This section describes a search for the biaxial strain in the (0001) plane that brings the density of LaNi5 (P6/mmm) to 8.46 g/cm³, within 0.02 g/cm³. All runs use PET-OMat-S in UPET. Calculations are available only at the following settings: -1.6, -0.8, 0, +0.8 and +1.6 %.

At 0 %, the starting point, the calculation returns 8.43 g/cm³. At this stage the result is too low. It is known that stretching a crystal usually lowers its density. The search therefore moves to -0.8 %, where the calculated value is 8.51 g/cm³. The workflow reports no setting within the tolerance. The target of 8.46 g/cm³ falls between the results for the adjacent settings -0.8 % and 0 %. The smaller deviation occurs at 0 %, which gives 8.43 g/cm³, and a straight-line interpolation between the two results reaches the target at about -0.30 %.